Search among crystals of three elements for a target Debye temperature

Runs with PET-OMAD-S in UPET 0.3.1 are used to find a crystal with a Debye temperature of 303.8 K, within 8.0 K. There are 11 crystals of three elements to choose from, and they are calculated one at a time.

The table below lists the known mean atomic mass of each candidate.

| candidate | structure | mean atomic mass (u) |
|---|---|---|
| Mg2PI | R-3m | 51.6 |
| Ba2BrN | R-3m | 92.1 |
| SrWO4 | I4_1/a | 55.9 |
| GaIn2Sb3 | Imm2 | 110.8 |
| MgZn5Se6 | Pmm2 | 68.8 |
| LiAlS2 | I-42d | 24.5 |
| Sc2InN3 | P3m1 | 41.1 |
| Mg4SiPb | P4/mmm | 55.4 |
| Mg2SnS3 | P-3m1 | 43.9 |
| K3NaH4 | Pm-3m | 18.0 |
| Li2AlPb | P4/mmm | 62.0 |

Among crystals of three elements, a higher mean atomic mass mostly goes with a lower Debye temperature. The search uses this to pick candidates.

The first candidate is Mg2SnS3. Its Debye temperature comes out as 408.2 K. This is above the target. The next crystal is MgZn5Se6, whose mean atomic mass of 68.8 u is higher. It gives 262.6 K. The last two results define a straight line. It reaches the target at a mean atomic mass of about 61.8 u. Li2AlPb is nearest among those left, at 62.0 u, and it gives 227.9 K. The result for Li2AlPb departs from the expected trend. The mean atomic mass does not account for everything. Further candidates follow. Since the result is too low, we choose a crystal with a lower mean atomic mass. This is Mg2PI, at 51.6 u. Its result is 303.4 K. The result matches the target of 303.8 K within the tolerance. The search ends with this crystal.